The target is a mean nearest-neighbour distance of 1.956 Å for Hf2GeSnO8 (Immm), with a tolerance of 0.002 Å. We vary the biaxial strain in the (001) plane and compute each setting with MACE-MPA-0 in MACE 0.3.16. The setup permits runs at -2.4, -1.6, -0.8 and 0 %. No intermediate or further settings enter the calculation.

We start at 0 % and obtain 1.994 Å. So far the value is too high. We know that stretching a crystal usually moves its atoms apart. The next run therefore uses -0.8 % and returns 1.982 Å. Drawing a straight line through the last two results, we expect the target at about -2.53 %. The run at -2.4 %, the nearest setting, yields 1.957 Å. With this result inside the tolerance around the target of 1.956 Å, the search concludes after three runs.